# Selecting from crystals that contain carbon by electron–phonon coupling constant

The aim is to find, among 13 crystals that contain carbon, one with an electron–phonon coupling constant of 0.21 (tolerance 0.02). Candidates are calculated one by one using r2SCAN in the unnamed code. Values of Drude plasma energy from earlier calculations are listed for every candidate below.

| candidate | Drude plasma energy (eV) |
|---|---|
| Ta2VCN2 (Pm) | 3.502 |
| Ta2NbCN2 (P3m1) | 3.993 |
| NbAlC2 (R-3m) | 4.616 |
| TiAlC2 (R-3m) | 5.748 |
| AlWMoC (P3m1) | 4.226 |
| TaNbC2 (R-3m) | 7.221 |
| V2AlC (R-3m) | 3.947 |
| NbW2C3 (P-6m2) | 3.990 |
| Nb2GaC (R-3m) | 4.955 |
| HfTiC2 (R-3m) | 3.741 |
| WMoC2 (P-6m2) | 3.667 |
| Ta3CN2 (Amm2) | 3.743 |
| W2MoC3 (P-6m2) | 3.493 |

Among crystals that contain carbon, a higher Drude plasma energy has mostly gone with a larger electron–phonon coupling constant in earlier results. The search used this as a guide. Starting with WMoC2, the calculated electron–phonon coupling constant is 0.17. As the result falls short of the target, the next candidate has a higher Drude plasma energy. Ta3CN2 (3.743 eV) yields 0.36. The value is above the target, so HfTiC2 is chosen for its lower Drude plasma energy of 3.741 eV. Its result is 0.22. The result lies within the tolerance, which makes this the crystal being looked for.